Selection among films with (010) faces that contain sulfur by surface energy

Here the aim was a surface energy of 0.59 J/m², within 0.02 J/m², among 14 films with (010) faces that contain sulfur. Each candidate was calculated in turn at the Stillinger-Weber level in LAMMPS. Values of the mean nearest-neighbour distance from earlier calculations are available for all candidates and are collected in the table below.

| candidate | crystal structure | film | mean nearest-neighbour distance (Å) |
|---|---|---|---|
| Hg3SeS2(010) | Cm | 12.6 Å | 2.553 |
| Cd2SeS(010) | Pmc2_1 | 14.6 Å | 2.552 |
| Zn4TeSeS2(010) | Cm | 10.1 Å | 2.410 |
| Zn3SeS2(010) | Imm2 | 17.3 Å | 2.374 |
| Hg4TeSeS2(010) | Cm | 10.8 Å | 2.582 |
| Zn5SeS4(010) | Cm | 7.7 Å | 2.357 |
| Zn3TeSeS(010) | Cm | 8.2 Å | 2.429 |
| ZnCdHgS3(010) | Cm | 8.1 Å | 2.412 |
| ZnCd2SeS2(010) | Imm2 | 12.2 Å | 2.438 |
| Zn6Se5S(010) | Cm | 18.1 Å | 2.414 |
| ZnCdHg2S4(010) | Cm | 10.3 Å | 2.440 |
| Cd3SeS2(010) | Imm2 | 18.8 Å | 2.542 |
| Zn5Te2SeS2(010) | Imm2 | 8.2 Å | 2.458 |
| ZnCd2Hg3Te3S3(010) | Cm | 19.5 Å | 2.533 |

Earlier results for films with (010) faces that contain sulfur show that those with a larger mean nearest-neighbour distance mostly have a lower surface energy, and this trend guided the choice of candidates.

1. We began with Zn6Se5S(010), whose surface energy comes out as 0.96 J/m².
2. With the value above the target, we turned to Hg3SeS2(010), whose mean nearest-neighbour distance is larger at 2.553 Å, giving 0.60 J/m².

The search among crystals stopped here, with the sought crystal identified after two runs.